Which of 9 films that contain iron has a net spin moment per atom of 2.13 μB, within 0.08 μB? I calculate the net spin moment per atom with PBEsol in VASP, one candidate at a time.

From earlier calculations I already know the density of states near the Fermi level of each candidate:

| candidate | crystal structure | film | DOS within 0.2 eV of the Fermi level (states/eV per atom) |
|---|---|---|---|
| Fe2CoNiB2(110) | Fmm2 | 5.3 Å | 0.83 |
| Fe3Co5Cu2(010) | – | 10 Å, Cu at the surface | 1.02 |
| Fe5CoNi4(110) | P2/m | 8.5 Å | 0.98 |
| Fe3Co(100) | Pmma | 7.9 Å | 0.81 |
| Fe5Ni2(110) | – | 14 Å, Ni at the surface | 1.03 |
| FeGe2(101) | I4/mcm | 5.6 Å | 0.71 |
| MnFe2Co2(001) | C2/m | 13.3 Å | 1.12 |
| Mn2Fe5Co3(110) | – | 10 Å, Mn at the surface | 0.93 |
| FeB4(001) | Pnnm | 7.5 Å | 0.28 |

I choose the next candidate using a trend from earlier results: in films that contain iron, a higher density of states near the Fermi level mostly comes with a larger net spin moment per atom.

My first calculation is for Fe2CoNiB2(110), and it gives 0.92 μB.

Too low, so the next candidate should have a higher density of states near the Fermi level. I pick MnFe2Co2(001), with 1.12 states/eV per atom, which gives 2.09 μB.

This candidate is the one I wanted, found after two runs.